### Search among crystals that contain indium for a given effective electron mass

Among 14 crystals that contain indium, one is sought whose effective electron mass lies within 0.01 mₑ of 0.19 mₑ. Each candidate is calculated in turn with PBE+D3(BJ) in GPAW. The crystal structures had been relaxed beforehand with PBEsol.

For each candidate, the band gap is already available from previous calculations, as follows.

| candidate | structure | band gap (eV) |
|---|---|---|
| AlGa2InS6 | R3 | 0.96 |
| Al3In2As5 | C2 | 1.03 |
| Al2GaIn3N6 | P31m | 0.82 |
| InAgGe2O6 | R-3 | 1.08 |
| AlGa2In2As5 | P1 | 0.46 |
| Sr6AlInN6 | P-6 | 0.49 |
| Al2In2SbP3 | Cmm2 | 0.44 |
| AlGaInN3 | Cc | 1.77 |
| Al2Ga2InSb5 | C2 | 0.59 |
| Al4GaInSb6 | P3m1 | 0.33 |
| GaIn3O6 | Pm | 0.95 |
| Al2GaIn2As5 | C2 | 0.75 |
| AlGaIn6P8 | Pm | 0.84 |
| AlGaIn2Se6 | Cm | 1.02 |

The choice is guided by earlier results for crystals that contain indium: in most of them, a larger band gap is accompanied by a larger effective electron mass.

GaIn3O6 is calculated first, giving an effective electron mass of 0.16 mₑ. This is too low, so a crystal with a larger band gap is taken next: Al3In2As5, with 1.03 eV. It gives 0.07 mₑ. For Al3In2As5 the value moved in the wrong direction. The band gap is thus not the only factor, and further candidates are calculated. Since the value lies below the target, AlGaInN3 is chosen for its larger band gap of 1.77 eV. Its result is 0.19 mₑ. This crystal meets the target of 0.19 mₑ, which concludes the search after three runs.